## The minimum direct gap of crystals of two elements and selection of a candidate with the target value

The aim was to find which of 10 crystals of two elements has a minimum direct gap of 1.32 eV to within 0.10 eV. Candidates were calculated one after another with GPAW 26.7.0 at the LDA level.

The formation energy of each candidate, as known from earlier calculations, is listed in the following table.

```
candidate       formation energy (eV/atom)
NiAs2 (C2/c)                       −0.1701
Ta2O5 (Pmmn)                       −3.1748
SiO2 (C222_1)                      −3.0267
Ga2S3 (Imm2)                       −0.7515
Si3Ge (P3m1)                        0.0243
SiGe (P-6m2)                        0.0286
HfO2 (rutile)                      −3.8252
GaSe (P-6m2)                       −0.5515
SiGe3 (R3m)                         0.0128
GaN (wurtzite)                     −0.7155
```

Candidates were selected with the help of earlier results for crystals of two elements, which show that a higher formation energy mostly coincides with a smaller minimum direct gap. The search was started with NiAs2, giving 0.52 eV. Since the value fell short of the target, Ga2S3, with a lower formation energy of −0.7515 eV/atom, was calculated next, yielding 1.38 eV. With this value, the crystal sought was found, and no further candidates were examined.